Question: at which pressure does the density of Ca2OF2 (Cmmm) reach 3.21 g/cm³, within 0.01 g/cm³? Answered with r2SCAN calculations in VASP 6.6.1. The available settings are 0, 1.5, 3 and 4.5 GPa, and no runs can be made at other values.

Initial setting 0 GPa gives 3.10 g/cm³. The value so far is too low. Since pressure raises the density, the next setting is 1.5 GPa, which gives 3.18 g/cm³. Still short of the target. Going further, to 3 GPa, gives 3.25 g/cm³. No setting meets the tolerance. The target of 3.21 g/cm³ lies between the results for 1.5 GPa and 3 GPa, two neighbouring settings, but neither is close enough. The closer one is 1.5 GPa, at 3.18 g/cm³. A straight line between the two results reaches 3.21 g/cm³ at about 2.1 GPa.

The runs described so far, in the order they were made:

```
pressure (GPa)  density (g/cm³)
0                          3.10
1.5                        3.18
3                          3.25
```